For CaHg (CsCl type), the biaxial strain in the (110) plane is sought at which the Fermi velocity equals 7.52 ×10⁵ m/s to within 0.03 ×10⁵ m/s. The runs were made in FLEUR MaX-R8.1 with PW91. Relaxation of the crystal structures was carried out earlier with PBEsol. The choice of setting is confined to 0, +1, +2 and +3 %, as runs cannot be performed anywhere else.

A first run was made at +1 %, giving 7.72 ×10⁵ m/s. As the value is too high and the direction could not yet be judged, a second run was carried out at +3 %. A value of 7.34 ×10⁵ m/s was obtained. Drawing a straight line through the last two results gives about +2.1 % for the target. At +2 %, the nearest setting available, 7.54 ×10⁵ m/s was found. This agrees with the target of 7.52 ×10⁵ m/s within the tolerance. The search is therefore completed, after three runs.